Among 11 crystals that contain chlorine, find one with a Debye temperature of 251.56 K (tolerance 6.00 K). Calculations: PBE in GPAW, one candidate per run. For all candidates the mean atomic mass is known already:

```
candidate	structure	mean atomic mass (u)
K5Br2Cl3	C2/m	46.2
K2WCl6	Fm-3m	52.7
Rb2WCl6	Fm-3m	63.1
Na3BrCl2	P-6m2	36.6
Li4Br3Cl	Pm-3m	37.9
CuCl	wurtzite	49.5
Na6CdCl8	Fm-3m	35.6
Cs2ReCl6	Fm-3m	73.9
Cs2WCl6	Fm-3m	73.6
Na2BrCl	P4/mmm	40.3
Cs3Br2Cl	P-6m2	99.0
```

For crystals that contain chlorine, previous calculations show mean atomic mass and Debye temperature mostly moving in opposite directions: a higher mean atomic mass, a lower Debye temperature. The choice follows from that. The first candidate is K2WCl6, with a Debye temperature of 151.35 K. Fell short. Next, Na3BrCl2, whose mean atomic mass is lower at 36.6 u, gives 214.74 K. Too low. A lower mean atomic mass should help, so the next candidate is Na6CdCl8, with a mean atomic mass of 35.6 u. It gives 251.61 K. That is the one, so no further candidates need to be checked.